## Tuning the isotopically pure lattice thermal conductivity at 300 K of AlB2AsP2 (I-4m2) by strain along [001] under uniaxial stress

Calculations with PBEsol in GPAW were used to determine the strain along [001] under uniaxial stress for which AlB2AsP2 (I-4m2) reaches an isotopically pure lattice thermal conductivity at 300 K of 109.8 W/(m K), within 0.2 W/(m K). Calculations are available only at 0, +0.5, +1 and +1.5 %, so the answer is limited to these settings.

Starting at 0 %, we obtain 112.0 W/(m K).

With the first run at an extreme setting giving too high a value, there was only one way to go, and +1 % was run next, giving 109.7 W/(m K). The target, 109.8 W/(m K), is thus reached within the tolerance after two runs, and the search ends.